# Finding the biaxial strain in the (100) plane that gives ZnCdTeSe (Pmm2) a target mean nearest-neighbour distance

For ZnCdTeSe (Pmm2), the biaxial strain in the (100) plane is varied until the mean nearest-neighbour distance comes to 2.5856 Å within 0.0008 Å. Runs use SIESTA with BLYP+D3. Calculations can be run at -2.4, -1.6, -0.8 and 0 % and at no other settings.

The first run, at −2.4 %, gives 2.5838 Å. The current value is too low. Since stretching a crystal usually moves its atoms apart, the next run uses −0.8 %, which gives 2.5927 Å. With the target between the results at −2.4 % and −0.8 %, the run at −1.6 % gives 2.5880 Å. The results for −2.4 % and −1.6 % bracket 2.5856 Å, and no setting lies between them. Both miss the tolerance. −2.4 % is the closer, at 2.5838 Å. A straight line through the two results crosses the target at about −2.06 %.